### Selecting from crystals of three elements by minimum direct gap

One candidate at a time, the minimum direct gap is calculated with PBEsol in ABINIT until one of 16 crystals of three elements gives 3.9 eV within 0.1 eV. Earlier calculations give the following mean nearest-neighbour distance for the candidates.

```
candidate              mean nearest-neighbour distance (Å)
AlCuS2 (P6_3/mmc)                                     2.19
YAsO4 (I4_1/a)                                        1.81
Si3GeO8 (Immm)                                        1.78
TaGaO4 (P2/c)                                         1.93
K2PdC2 (P-3m1)                                        2.10
Mg2SnO4 (Imma)                                        2.02
MgAl2C2 (P-3m1)                                       2.10
Cd5Te4Se (I-4)                                        2.73
Sr2ZnN2 (I4/mmm)                                      2.10
LiSbS2 (P3m1)                                         2.51
LiAgTe (half-Heusler)                                 2.78
TiSn3O8 (Cmmm)                                        2.00
MgZn3O4 (P-43m)                                       1.97
MgGeO3 (Pnma)                                         1.93
Zn2CdS3 (I-4m2)                                       2.36
Ga2AsP (P-4m2)                                        2.39
```

Guide for the search: in crystals of three elements, earlier results pair a larger mean nearest-neighbour distance mostly with a smaller minimum direct gap.

The first candidate, MgGeO3, gives 3.1 eV. Being below the target, this result points to a crystal with a smaller mean nearest-neighbour distance. Si3GeO8, whose mean nearest-neighbour distance is 1.78 Å, gives 3.9 eV. The target was 3.9 eV, and this crystal meets it. Search stopped after two runs.